Worked exercise: using PET-OMAD-S in UPET 0.3.1, determine the pressure for which the lattice parameter a of GaN (wurtzite) equals 3.14 Å to within 0.01 Å. The settings at which a run can be made are 0, 4, 8 and 12 GPa, and none besides.

The opening run is made at 0 GPa, and it returns 3.18 Å. It is known that pressure usually shortens the lattice parameters. With the present result too high, that points us towards 4 GPa, and the calculation there gives 3.16 Å. From a linear estimate, about 8.0 GPa should hit the target. The closest available setting is 8 GPa, and its result is 3.14 Å. This lies within the tolerance, so we are finished after three runs.